Pressure needed for a chosen lattice parameter c in MgPbSe2 (I4/mcm)

Goal: find the pressure that gives MgPbSe2 (I4/mcm) a lattice parameter c of 6.952 Å, to within 0.008 Å. Each run is a PBE calculation in GPAW 26.7.0. The available settings are 0, 1, 2 and 4 GPa. No other settings can be run.

We start at 0 GPa. The result is 6.966 Å.

The current value is too high, and pressure usually shortens the lattice parameters. We therefore try 1 GPa and get 6.928 Å.

The search ends without a match. The target of 6.952 Å falls between the results for 0 GPa and 1 GPa, but both miss the tolerance. 0 GPa comes closest, at 6.966 Å. Linear interpolation gives about 0.4 GPa for the target.